The lattice parameter a of SiSn (P-6m2) as a function of share of Sn replaced by C

At what share of Sn replaced by C does the lattice parameter a of SiSn (P-6m2) reach 3.2103 Å within 0.0600 Å? Runs with PBEsol in VASP settle this. Calculations are available only at 0, 33.3, 66.7, 83.3 and 100 %, so the answer must be chosen from these settings.

Starting at 100 % gives 3.0680 Å.

The opening run, at the outermost setting, returned a value that is too low. The remaining candidates all lie on one side of it, so 83.3 % follows, with a result of 3.2433 Å. The result is within the tolerance, which ends the search after two runs.